Aim: find which of 9 crystals of space group Imm2 has a formation energy of -1.3761 eV/atom, within 0.0500 eV/atom. The formation energy is calculated with SevenNet-0 in SevenNet, one candidate at a time.

Earlier calculations give the mean nearest-neighbour distance of each candidate. The table lists them.

```
candidate     mean nearest-neighbour distance (Å)
Al2In3As5                                    2.55
Sc2Al2GaAs5                                  2.50
HfAu7Pt                                      2.81
AlGaInP3                                     2.42
Cu2GeTe3                                     2.59
Hf2Ti2NbC2N3                                 2.20
GaIn4Sb5                                     2.81
Mg2Cu3O5                                     1.97
GaIn2As2N                                    2.28
```

The choice uses a trend seen before in crystals of space group Imm2. Crystals of this kind with a larger mean nearest-neighbour distance mostly have a higher formation energy.

Run 1 is for Al2In3As5. It gives -0.3317 eV/atom.

This is too high. The next choice is Hf2Ti2NbC2N3, whose mean nearest-neighbour distance is smaller, at 2.20 Å. It gives -1.3898 eV/atom.

The run for Hf2Ti2NbC2N3 gives -1.3898 eV/atom. The target is met. Total: two runs.